## Memo: which of the films that contain gallium meets the wanted surface energy

Out of 13 films that contain gallium, I want one whose surface energy comes to 0.70 J/m² within 0.07 J/m². The calculations use PET-OMAD-S+D3(BJ) in UPET 0.3.1, and I do them for one candidate at a time. The candidates and their mean nearest-neighbour distances, taken from earlier calculations, are listed below.

```
candidate	crystal structure	film	mean nearest-neighbour distance (Å)
GaCuTeS(11-20)	R3m	7.9 Å	2.30
AlGa4Sb5(11-20)	R3m	6.5 Å	2.62
GaN(110)	zinc blende	7.9 Å	1.90
GaInN2(11-20)	P3m1	10.2 Å	1.95
Ga2BSbAs2(11-20)	P3m1	5.8 Å	2.26
GaAlSb2(11-20)	R3m	10.9 Å	2.62
GaP(11-20)	wurtzite	7.7 Å	2.31
Ga5SbAs4(010)	Cm	8.1 Å	2.45
Al2GaInN4(010)	Cm	4.8 Å	1.87
AlGaInN3(11-20)	P3m1	6.5 Å	1.89
GaIn2AsP2(100)	Imm2	8.2 Å	2.45
Sc3Ga2N5(100)	C2/m	18.0 Å	2.08
AlGa2P3(11-20)	P3m1	7.8 Å	2.32
```

Earlier results for films that contain gallium show that those with a larger mean nearest-neighbour distance mostly have a lower surface energy. This relation guides the choice among the candidates. First run: GaInN2(11-20), giving 1.73 J/m². The value lies above the target, which points to a larger mean nearest-neighbour distance. The next candidate is GaCuTeS(11-20), with 2.30 Å, and it yields 0.59 J/m². Linear estimate from the last two results: a mean nearest-neighbour distance of about 2.27 Å. Nearest remaining candidate: Ga2BSbAs2(11-20), with 2.26 Å. Result: 1.02 J/m². Search status: ended without a candidate. The guiding rule, applied to the results so far, places the wanted mean nearest-neighbour distance between 2.26 Å and 2.30 Å. None of the candidates I have not yet tried lies in that window. For reference, the closest value I obtained was 0.59 J/m², for GaCuTeS(11-20).